### Al4BiSbP2 (Pmm2): setting the mean nearest-neighbour distance with the strain along [010] under uniaxial stress

We want to find the strain along [010] under uniaxial stress at which Al4BiSbP2 (Pmm2) has a mean nearest-neighbour distance of 2.4976 Å, give or take 0.0010 Å. To find it, we run PBE+D3(BJ) calculations in SIESTA 5.4.2. The available settings are limited to -2.4, -1.2, 0, +1.2 and +2.4 %.

The first calculation is done at 0 %. It comes out at 2.4891 Å. Our current value is too low, and stretching a crystal usually moves its atoms apart. The search therefore moves to +1.2 %, which gives 2.4935 Å. From a straight line through the previous two runs, the estimate is about +2.3 %. The next run is at +2.4 %, as near to it as we can get, giving 2.4969 Å. This lies within the tolerance around the target of 2.4976 Å, and the search stops after three runs.

For reference, here are all of these runs again, in the order they were carried out.

| strain (%) | mean nearest-neighbour distance (Å) |
|---|---|
| 0 | 2.4891 |
| 1.2 | 2.4935 |
| 2.4 | 2.4969 |